Exercise: which of 9 crystals of space group P31m that contain tin has a bulk modulus of 71.4 GPa, within 3.0 GPa? The bulk modulus is calculated with MACE-MPA-0 in MACE, one candidate at a time.

From earlier calculations, the candidates have the following values of mean nearest-neighbour distance.

```
candidate    mean nearest-neighbour distance (Å)
SiGe8Sn3                                  2.5208
Si5SnC6                                   1.9206
Si8GeSn3                                  2.4404
Si5Ge4Sn3                                 2.4782
SiSn5C6                                   2.0722
Si9GeSn2                                  2.4177
Si9Ge2Sn                                  2.4056
Mg2Zn9SnO12                               2.0121
GeSn6C5                                   2.2440
```

For crystals of space group P31m that contain tin, earlier results show that those with a larger mean nearest-neighbour distance mostly have a lower bulk modulus, so the choice follows mean nearest-neighbour distance.

Calculating Si5Ge4Sn3 first yields a bulk modulus of 66.3 GPa. The result is below the target, so we move to a smaller mean nearest-neighbour distance and take Si9GeSn2, at 2.4177 Å. Result: 76.3 GPa. A straight line through the last two results puts the target at a mean nearest-neighbour distance of about 2.4473 Å. Of the crystals left, Si8GeSn3 comes nearest (2.4404 Å), and it gives 69.5 GPa. Its value matches 71.4 GPa within the tolerance, so this is the crystal looked for.